Setting the biaxial strain in the (0001) plane for a target density in Li2NbBiO6 (R3)

At which biaxial strain in the (0001) plane does the density of Li2NbBiO6 (R3) reach 5.357 g/cm³, to within 0.020 g/cm³? Calculations with MACE-MPA-0 in MACE 0.3.16 answer the question. The available runs cover 0, +1.5, +3 and +4.5 % and nothing in between.

The search opens at 0 %, where the result is 5.495 g/cm³. The value so far is too high. Since stretching a crystal usually lowers its density, the next setting to try is +1.5 %, which gives 5.368 g/cm³. With the target reached within the tolerance, no further runs are needed. In total the search took two runs.